This search targets a shear modulus of 24.8 GPa, within 2.0 GPa, among 12 crystals that contain aluminium. Each candidate is calculated separately with PET-MAD-S 1.6 in UPET. For each candidate, the volume per atom is known from earlier calculations and is listed below.

```
candidate	volume per atom (Å³)
Al5GaSb5As (Pmm2)	28.26
Ti3Nb3Al2C4 (P3m1)	12.97
AlGaIn2Sb4 (P3m1)	32.06
AlIn5P6 (P-4m2)	24.78
AlIn3Sb3As (R3m)	31.75
AlAgTe2O8 (P2/c)	11.66
Al2GaIn2B3P8 (Pm)	17.96
AlIn3Sb2P2 (Amm2)	28.64
AlGaSe3 (C2/m)	22.45
Al3Ga2As2P3 (Imm2)	21.36
Li6Mg5Al (P3m1)	20.15
AlInB2P4 (Amm2)	16.77
```

Earlier results for crystals that contain aluminium show that a larger volume per atom mostly goes with a lower shear modulus, which guides the choice of candidates.

For AlAgTe2O8, the first candidate, the shear modulus comes out as 47.4 GPa. Too high: the next candidate needs a larger volume per atom. Al2GaIn2B3P8, at 17.96 Å³, yields 61.1 GPa. Contrary to the expected trend, Al2GaIn2B3P8 moves the result away from the target. The volume per atom is clearly not the whole story. To lower the result, the search moves to a larger volume per atom with AlIn5P6 (24.78 Å³), which gives 32.5 GPa. From a straight line through the latest two points, the target corresponds to a volume per atom of about 26.62 Å³. We calculate Al5GaSb5As (28.26 Å³), the closest match, and obtain 29.1 GPa. Since the value lies above the target, we choose AlIn3Sb2P2, a crystal with a larger volume per atom (28.64 Å³). It returns 25.9 GPa. With the target of 24.8 GPa met, this crystal is the one sought, found after five runs.